A target work function sought within films that contain germanium

The aim is to identify, among 12 films that contain germanium, one whose work function equals 4.86 eV within 0.05 eV. Each candidate is calculated separately in GPAW 26.7.0 using PBEsol. Earlier calculations provide the mean nearest-neighbour distance for every candidate, as given in the following table.

```
candidate          crystal structure                     film  mean nearest-neighbour distance (Å)
TiNiGe(100)                     Pnma                    9.3 Å                                 2.36
SiGe2Pb(11-20)                   R3m                    6.3 Å                                 2.53
CoGe(100)                       C2/m                   11.4 Å                                 2.35
Si3Ge3PbC(010)                    Cm                    3.8 Å                                 2.19
TiNbGe2(010)                    Cmmm                    7.0 Å                                 2.61
Ti5Al2Ge8(010)                     –  11 Å, Al at the surface                                 2.59
ZnCo2Ge(110)                 Heusler                    6.0 Å                                 2.41
Be2GaCo4Ge(11-20)               R-3m                    3.8 Å                                 2.29
NiPdGe2(100)                  Pmn2_1                    3.5 Å                                 2.44
YTiGe(100)                    P4/nmm                   10.0 Å                                 2.75
Pt4Si2GePb(001)                    –   7 Å, Pb at the surface                                 2.44
CoNiSiGe(001)                 P2_1/m                   17.5 Å                                 2.28
```

For films that contain germanium, previous results show a tendency for the work function to be smaller where the mean nearest-neighbour distance is larger. This is used to guide the search.

The search begins with ZnCo2Ge(110), for which the calculated work function is 4.93 eV.

With the value too high, NiPdGe2(100) is chosen next for its larger mean nearest-neighbour distance of 2.44 Å. The calculation returns 4.87 eV.

The result is within the tolerance, and the search ends with this crystal.